## Selecting among crystals of three elements a crystal with a prescribed formation energy

Among 9 crystals of three elements, one is sought whose formation energy equals −1.1615 eV/atom within 0.0500 eV/atom. The candidates are calculated one after the other with PBEsol in VASP.

Earlier calculations provide the mean nearest-neighbour distance for every candidate, as shown below.

| candidate | mean nearest-neighbour distance (Å) |
|---|---|
| Rb2SnF6 (P-3m1) | 2.1955 |
| VWB4 (Pmma) | 1.9276 |
| Ni2Cu3Ag (Pm) | 2.4859 |
| CaMnZn2 (P4/nmm) | 2.7250 |
| Y5Ga2N7 (R3m) | 2.1209 |
| NiAgSn8 (C222) | 2.7107 |
| KFe2Sb2 (I4/mmm) | 2.7385 |
| TiTa5C6 (C2/m) | 2.1928 |
| Al3B2As5 (R3m) | 2.2413 |

Among crystals of three elements, a larger mean nearest-neighbour distance has in earlier results mostly gone with a higher formation energy, and the search is guided accordingly.

The search begins with NiAgSn8. Its formation energy is calculated to be −0.0961 eV/atom. The value is too high. Taking Ni2Cu3Ag next, whose mean nearest-neighbour distance is 2.4859 Å and thus smaller, gives 0.0977 eV/atom. The value for Ni2Cu3Ag departs from the target, contrary to expectation from the mean nearest-neighbour distance. Other factors evidently play a part. The search proceeds. Since the value is too high, a candidate with a smaller mean nearest-neighbour distance is chosen, namely Y5Ga2N7 (2.1209 Å). The calculation gives −1.1623 eV/atom. This crystal therefore satisfies the condition, and the search ends after three runs.